The question here is which strain along [110] under uniaxial stress sets the mean nearest-neighbour distance of ZrN (rock salt) to 2.307 Å, within 0.001 Å, and we answer it with SevenNet-l3i5 calculations in SevenNet. Only the settings -2.4, -1.6, -0.8 and 0 % are open to calculation.

The search begins at −1.6 %, where the result is 2.298 Å. So far the result is too low, and stretching a crystal usually moves its atoms apart. The search therefore continues with 0 % and obtains 2.307 Å. This is close enough to the target of 2.307 Å, which ends the search after two runs.